Biaxial strain in the (001) plane and the band gap of Ge3SnSe4 (Pm)

This search looked for the biaxial strain in the (001) plane that brought the band gap of Ge3SnSe4 (Pm) to 1.4 eV, within 0.1 eV, using PBE0 calculations in PySCF 2.15.1. Before these calculations, all structures were relaxed with rev-vdW-DF2. Only -1.5, 0, +1.5 and +3 % were available as settings for the runs.

At 0 %, the first result was 1.8 eV. The value was above the target. With only one run the direction was unknown, so a second run followed at +3 %, giving 2.0 eV.

Since the value had moved away from the target, the next setting was -1.5 %, in the other direction. It gave 1.4 eV. This met the target within the tolerance. In all, three runs were made.

All runs described above are listed below in the order in which they were carried out.

```
strain (%)  band gap (eV)
0                     1.8
3                     2.0
-1.5                  1.4
```